Among 8 films with (110) faces that contain hydrogen, one is sought whose ionisation energy is 3.602 eV, within 0.070 eV. Each candidate is calculated in turn, using PBE in VASP. The table below lists the band gap of each candidate. These values come from earlier calculations.

\begin{tabular}{lrrr}
\hline
candidate & crystal structure & film & band gap (eV) \\
\hline
Na4H3F(110) & P4/mmm & 7.2 Å & 3.49 \\
SrH2(110) & fluorite & 10.4 Å & 1.45 \\
LaH3(110) & Fm-3m & 11.8 Å & 0.84 \\
LiCuH2(110) & I-42d & 6.0 Å & 1.67 \\
KNaH2(110) & – & 10 Å, K at the surface & 2.85 \\
CaHF(110) & half-Heusler & 11.6 Å & 3.92 \\
LiH(110) & rock salt & 8.5 Å & 3.20 \\
AlHO2(110) & Pnma & 6.9 Å & 3.12 \\
\hline
\end{tabular}

Among films with (110) faces that contain hydrogen, the band gap and the ionisation energy mostly rise together. So a larger band gap points to a higher ionisation energy. This guides the next choice.

The search starts with CaHF(110). It gives 4.888 eV. The value is too high. So the search moves to a smaller band gap. The next candidate is KNaH2(110) (2.85 eV), which gives 3.649 eV. This crystal is the one sought. The search took two runs.